## Screening crystals that contain strontium for a specified formation energy

The question considered is which of 10 crystals that contain strontium reaches a formation energy of -3.11 eV/atom, with a tolerance of 0.09 eV/atom. The formation energy is computed candidate by candidate, with PBEsol in GPAW. The mean atomic mass, known for all candidates, is given in the table below.

```
candidate,mean atomic mass (u)
Sr2RuSnO6 (P4/mbm),49
Sr2NbRuO6 (P4/mmm),47
SrZrAl2O6 (Imm2),33
Sr2TiCoO6 (P4/mmm),38
SrVO3 (cubic perovskite),37
Sr4TiNb2PbO12 (P4/mmm),49
SrAlGe (P-6m2),62
SrTa2Ag2Te7 (I4/mmm),130
Sr3InN3 (P6_3/m),60
SrTi2SnO6 (Fm-3m),40
```

In earlier results for crystals that contain strontium, the formation energy was mostly higher when the mean atomic mass was higher. This tendency is used to select among the candidates.

SrTa2Ag2Te7 is taken first. Its formation energy comes out as -0.17 eV/atom. As the result exceeds the target, the next candidate should have a lower mean atomic mass. Sr3InN3, with 60 u, yields -0.52 eV/atom. To bring the result down, a crystal with a lower mean atomic mass is chosen, namely SrZrAl2O6 at 33 u, and it yields -3.12 eV/atom. With this result the target of -3.11 eV/atom is met within the tolerance, and this crystal is therefore the answer.